The question is at which pressure the mean nearest-neighbour distance of Al2SbP (P3m1) comes to 2.4290 Å, within 0.0010 Å. It was answered by calculations with PBEsol using GPAW. The settings available for the runs are limited to 0, 0.5, 1 and 2 GPa.

Initially, a value of 2.4514 Å was obtained at 0 GPa. Because pressure usually brings the atoms closer together, a value that is too high indicates on which side the next setting should lie. Accordingly, 1 GPa was tried, with a result of 2.4402 Å. According to a straight line through the two latest results, the target lies at about 2.00 GPa. At 2 GPa, the nearest possible setting, 2.4297 Å was obtained. At 2 GPa, the result of 2.4297 Å satisfies the target of 2.4290 Å, so that three runs sufficed.